**Adjusting strain along [110] under uniaxial stress to reach a given transverse strain in LiLaBi2 (P4/nmm)**

Task: find the strain along [110] under uniaxial stress at which the transverse strain of LiLaBi2 (P4/nmm) reaches 0.258 %, within 0.060 %. Calculations with PBE in SIESTA answer this. Permitted settings for the runs are -1.5, -0.75, +0.75 and +1.5 %. Intermediate values are not available.

The first run, at +1.5 %, gives −0.538 %. The current value is too low, and a crystal that is stretched in one direction usually shrinks across it. The search therefore moves to +0.75 %. The result there is −0.301 %. From a straight line through the last two points, the target lies near −1.02 %. At −0.75 %, the nearest setting, the result is 0.293 %. That meets the target within the tolerance. The search stops here after three runs.